Problem: at which biaxial strain in the (001) plane does the strain normal to the plane of Ni6Ir2Si7Ge (Pm) reach −0.8 %, to within 0.1 %? We answer this with r2SCAN calculations in VASP. Keep in mind that calculations are available only at -1, -0.5, +0.5 and +1 %, so the answer has to be one of these settings.

We start at +1 % and obtain −1.0 %.

So far the result is too low. Recall that a crystal that is stretched in a plane usually gets thinner across it. Following that, we try +0.5 % next and obtain −0.5 %. There is no setting that works. The target of −0.8 % falls between the results of the neighbouring settings +0.5 % and +1 %, and neither result is close enough. We take +1 %, the closer of the two, which gives −1.0 %. Connecting the two results with a straight line, the target is reached at about +0.80 %.